Goal: an in-plane stress of 4.0 GPa for LiNbO3 (R-3c), within 0.8 GPa, by adjusting the biaxial strain in the (0001) plane. Calculations: PBEsol, VASP. The only settings available for runs are -3, -1.5, +1.5 and +3 %.

At −1.5 % the result is −4.5 GPa. The result so far is too low. Since more stretching needs more tensile stress, I moved to +3 %, which gives 7.3 GPa. The linear estimate from the last two points is about +1.7 %. I ran the closest available setting, +1.5 %, and got 3.9 GPa. This lies within the tolerance, which ends the search after three runs.